To locate the strain along [11-20] under uniaxial stress at which GeTe (R3m) attains a mean nearest-neighbour distance of 2.828 Å within 0.001 Å, we performed PBEsol calculations in VASP at several settings. The setup permits computations at 0, +0.5, +1 and +1.5 %, and no further settings are included in the series.

The first run, at 0 %, gives 2.833 Å. With the first run placed at the outermost setting and its result above the target, every remaining candidate lies on one side. The next step is +1 %, and it gives 2.824 Å.

A straight line through the last two runs reaches the target at about +0.56 %. The nearest available setting is +0.5 %, and there the calculation gives 2.828 Å. The target of 2.828 Å is thus met within the tolerance, which concludes the search.